# Thickness of a film with (11-20) faces required for a given mean nearest-neighbour distance of MoP (WC type)

Question: at which thickness of a film with (11-20) faces does the mean nearest-neighbour distance of MoP (WC type) reach 2.3893 Å, within 0.0020 Å? Calculations with PET-OMat-S in UPET 0.3.1 are used to answer it. For this search, runs are limited to 4.8, 6.4, 8 and 9.6 Å.

The first run, at 6.4 Å, gives 2.4086 Å.
Above target. To find the direction, the next run is made at 4.8 Å, which gives 2.3892 Å.
This meets the target of 2.3893 Å within the tolerance, and the search is complete after two runs.